Among 12 crystals that contain nickel, we search for a maximum instantaneous d-shell moment of 1.120 μB, with a tolerance of 0.070 μB. The maximum instantaneous d-shell moment is calculated for one candidate after another, with PBEsol+DMFT in w2dynamics. The relaxation of the structures was done beforehand, with PBEsol. DMFT describes the paramagnet at 600 K. Earlier calculations give the maximum lasting d-shell moment for each candidate. They are listed in the table below.

| candidate | structure | max. lasting moment of a d shell (μB) |
|---|---|---|
| CaCoNiSn2 | I-4m2 | 0.5 |
| NiBr3 | R-3c | 0.3 |
| FeCoNiPt | Pmmm | 2.5 |
| AlNi3 | Cu3Au type | 0.1 |
| ZnNi3 | Cu3Au type | 0.2 |
| Ni2Si | antifluorite | 0.1 |
| Ti3NiS6 | R-3 | 0.3 |
| Co3Ni2Pt | I4_1/amd | 1.1 |
| Ni2CuPt12 | I4/m | 0.4 |
| Fe3Ni | C2/m | 1.6 |
| Fe3Ni2Pt | Pmma | 2.4 |
| Fe2CoNi4Pd | P4/mmm | 2.6 |

Among crystals that contain nickel, a larger maximum lasting d-shell moment mostly goes with a larger maximum instantaneous d-shell moment. This is known from earlier results. It guided my choice. The search begins with Fe2CoNi4Pd. Its maximum instantaneous d-shell moment is 2.776 μB. The value is too high, so the next crystal needs a smaller maximum lasting d-shell moment. We try NiBr3 (0.3 μB) and get 1.145 μB. The target is met by NiBr3, at 1.145 μB. In total we made two runs.